Here is the search for a maximum zone-centre phonon frequency without LO shift of 406 cm⁻¹, within 10 cm⁻¹, among 9 crystals of space group P3m1 that contain germanium. The maximum zone-centre phonon frequency without LO shift was calculated for one candidate at a time, with LDA in the unnamed code. The candidates' volumes per atom, from calculations done earlier, are set out in this table:

```
candidate,volume per atom (Å³)
Nb2GeC,16.3
SiGe2Sn,24.1
Si3GeSnC3,13.6
SiGe3,21.4
GeSn2C,21.1
Si2Ge3Sn,23.0
SiGe7,21.8
Ta2GeC,16.2
Ge3Sn,25.0
```

For crystals of space group P3m1 that contain germanium, previous results suggest that where the volume per atom is larger, the maximum zone-centre phonon frequency without LO shift is mostly lower. I let that guide the search.

1. For SiGe2Sn, the first candidate, the maximum zone-centre phonon frequency without LO shift came out as 355 cm⁻¹.
2. That is too low, so the next candidate had a smaller volume per atom: Si2Ge3Sn, at 23.0 Å³. It gave 394 cm⁻¹.
3. Fitting a straight line to the last two results gives a volume per atom of 22.7 Å³ or so for the target. Among the rest, SiGe7 is closest at 21.8 Å³, and its value came to 397 cm⁻¹.

This crystal fits the target, so no further candidates needed checking.